Crystals that contain aluminium screened by band gap

Task: among 13 crystals that contain aluminium, find one with a band gap of 4.077 eV (tolerance 0.200 eV). Method: PBE+D3(BJ)-ATM, in the unnamed code, one candidate per run. The table lists the mean nearest-neighbour distance of each candidate as obtained in earlier calculations.

```
candidate           mean nearest-neighbour distance (Å)
AlN (wurtzite)                                    1.891
AlPO4 (I-4)                                       1.576
AlGaIn2S6 (P-6m2)                                 2.436
AlGaIn2O6 (P-6m2)                                 1.974
AlGaIn2Se6 (P-6m2)                                2.574
GaAlSb2 (P-4m2)                                   2.661
AlAu2 (I4/mmm)                                    2.728
AlGaIn2AsP3 (Cm)                                  2.434
AlAs (wurtzite)                                   2.453
Al2In2AsP3 (Cmm2)                                 2.433
AlN (zinc blende)                                 1.895
AlSb (zinc blende)                                2.665
Al2GaInN4 (P-6m2)                                 1.998
```

Trend for crystals that contain aluminium from earlier results: larger mean nearest-neighbour distance, mostly smaller band gap. The candidates are chosen accordingly.

1. Run 1, AlAs: 1.709 eV.
2. Below the target, so the choice moves to a smaller mean nearest-neighbour distance. AlGaIn2O6 (1.974 Å) gives 1.753 eV.
3. Since the last result is too low, the next candidate has a smaller mean nearest-neighbour distance: AlPO4, at 1.576 Å, giving 5.848 eV.
4. Above the target, so the choice moves to a larger mean nearest-neighbour distance. AlN (zinc blende) (1.895 Å) gives 3.316 eV.
5. Linear estimate from the last two results: mean nearest-neighbour distance about 1.799 Å. Closest remaining candidate: AlN (wurtzite), at 1.891 Å. Result: 4.190 eV.

This crystal is the one sought, and the search ends.